Target: volume per atom of 25.66 Å³, tolerance 0.60 Å³, among 15 crystals that contain tin. Volume per atom is computed per candidate, using rev-vdW-DF2 in VASP 6.6.1. The table lists the known mean atomic mass of each candidate.

\begin{tabular}{lrr}
\hline
candidate & structure & mean atomic mass (u) \\
\hline
FeRu2Sn & Heusler & 94.17 \\
HfSnSe2S2 & P-3m1 & 86.54 \\
Ge2Sn2Te2SeS & Pm & 93.61 \\
Si3GeSnC3 & P3m1 & 38.95 \\
GeSn & zinc blende & 95.67 \\
ZnSn2Se3 & I4/mmm & 89.95 \\
ZnSn4S5 & I4/mmm & 70.05 \\
HgSnSb2Te5 & P3m1 & 133.42 \\
SnPb4Se4S & I4mm & 129.55 \\
PbSnS2 & P2\_1/m & 97.51 \\
WSnTe2S2 & P3m1 & 103.64 \\
HgSnTeS & Pmn2\_1 & 119.74 \\
Sn2Te3S & P3m1 & 108.71 \\
ZnSnO2 & Aem2 & 54.02 \\
Sn3SO6 & P2\_1/m & 48.42 \\
\hline
\end{tabular}

The choice follows a trend seen before in crystals that contain tin. A higher mean atomic mass there mostly means a larger volume per atom.

Run 1, Si3GeSnC3: 14.28 Å³.

This lies below the target. A crystal with a higher mean atomic mass is tried next: ZnSn2Se3, at 89.95 u. The result is 25.20 Å³.

That matches the target of 25.66 Å³, so this crystal is the answer. Search closed after two runs.